Task: find the isotropic strain at which the energy above the undeformed crystal of CsSnI3 (cubic perovskite) reached 9 meV/atom, within 1 meV/atom. Calculations were run with PBE in the unnamed plane-wave code. Settings available for the runs: -3, -2.4, -1.8, -1.2 and -0.6 %. Nothing in between could be run.

A first calculation at -0.6 % gave 1 meV/atom.

Since the value was too low and the energy rises as the crystal is deformed further, the setting was moved to -1.8 %. That run gave 9 meV/atom. This result was close enough to the target of 9 meV/atom, within the tolerance, and the search was finished.